We look for the biaxial strain in the (0001) plane at which Ta2C (CdI2 type) has a strain normal to the plane of 0.67 %, within 0.10 %, using PBEsol in GPAW 26.7.0. Runs are possible only at the following settings: -2, -1, +1 and +2 %.

At +2 %, the first result is -1.10 %.

So far the result is too low, and a crystal that is stretched in a plane usually gets thinner across it. That points to +1 % as the next setting. It gives -0.56 %.

A straight line through the last two runs reaches the target at about -1.3 %. The nearest available setting is -1 %, which gives 0.60 %.

That is within the tolerance, which ends the search after three runs.